Of 9 films that contain magnesium, the aim was to identify one with an ionisation energy of 7.961 eV, to within 0.060 eV. The ionisation energy was obtained with PBEsol+D3(BJ) in GPAW, candidate by candidate. The structures used here had previously been relaxed with r2SCAN. Before the search, the band gap of every candidate was available from earlier work, and these values were tabulated as follows.

```
candidate,crystal structure,film,band gap (eV)
NaMgF3(001),Pnma,8.0 Å,5.9
MgBeSe2(11-20),P3m1,5.8 Å,2.8
MgTe(110),rock salt,8.4 Å,0.9
MgZnO2(001),I4_1/amd,10.6 Å,1.4
MgZnSe2(10-10),R-3m,6.6 Å,0.2
MgHg2S3(11-20),P3m1,4.1 Å,1.9
MgHg2Te2S(11-20),P3m1,6.7 Å,1.1
Mg2Ge(111),antifluorite,3.7 Å,0.7
Mg2Zn4Te3S3(010),Cm,12.4 Å,1.7
```

Previous results for films that contain magnesium indicated that the band gap and the ionisation energy mostly rose together, with a larger band gap usually meaning a higher ionisation energy. This informed the selection.

1. The search began with Mg2Zn4Te3S3(010), which gave 5.511 eV.
2. As the result lay below the target, NaMgF3(001) was taken next for its larger band gap of 5.9 eV, and it gave 7.980 eV.

This was the crystal that had been sought, and the search ended there.